Suppose we need a crystal with a volume per atom of 25.58 Å³, within 0.60 Å³, and we have 8 crystals that contain oxygen to choose from. The volume per atom is calculated with HSE06 in the unnamed code, one candidate at a time.

Before calculating anything, we collect the known mean atomic mass of every candidate in a table.

| candidate | structure | mean atomic mass (u) |
|---|---|---|
| Ti4C3O | Cmmm | 30.44 |
| Nb2Cu3O8 | P-1 | 38.80 |
| MgVO3 | Cmcm | 24.65 |
| BaSr2CaSb2O | I4mm | 87.45 |
| AlCd2AgO4 | I-42m | 52.96 |
| CaO | rock salt | 28.04 |
| TeO2 | P4_12_12 | 53.20 |
| MgSc3O | Pm-3m | 35.03 |

A helpful pattern comes from earlier results for crystals that contain oxygen: when the mean atomic mass is higher, the volume per atom is mostly larger too. We use this to decide where to look.

A first calculation for CaO gives 13.81 Å³. That falls short of the target, so we move to a higher mean atomic mass and calculate TeO2 (53.20 u). The result is 15.36 Å³. This is too low, so we next try a crystal with a higher mean atomic mass: BaSr2CaSb2O, whose mean atomic mass is 87.45 u. It gives 31.26 Å³. At this point the search has come to an end without a match. Judging from the results so far and the rule that guided the search, the crystal we are looking for should have a mean atomic mass between 53.20 u and 87.45 u. However, none of the candidates we have not yet tried falls in that range, so there is nothing left to test. The closest result we obtained was that of BaSr2CaSb2O, at 31.26 Å³, after three runs in total.